Candidates are drawn from 10 crystals of space group F-43m, and for each in turn the mean nearest-neighbour distance is calculated with PW91 in GPAW 26.7.0. The aim is a value of 2.18 Å, within 0.05 Å.

The following table gives the known mean atomic mass of every candidate.

```
candidate	mean atomic mass (u)
Li2AgSn	60.1
ZrSiO4	30.6
ZnBe4Cu	27.5
TiSiO4	23.3
SrZrTiPbO6	53.0
Li2AuSn	82.4
Li2HgSn	83.3
MgZnGa4O8	35.5
TaNbW2	160.4
SrCaZrTiO6	36.3
```

The choice is guided by earlier results for crystals of space group F-43m, in which a higher mean atomic mass is mostly accompanied by a larger mean nearest-neighbour distance.

Starting with TiSiO4, one obtains 1.67 Å. The value lies below the target, so Li2AgSn, whose mean atomic mass of 60.1 u is higher, is calculated next, giving 2.86 Å. From the last two results, a linear estimate suggests a mean atomic mass of about 39.1 u. The remaining candidate nearest to this is SrCaZrTiO6 (36.3 u), giving 2.15 Å. With the target of 2.18 Å met within the tolerance, the search ends here, after three runs, with this crystal.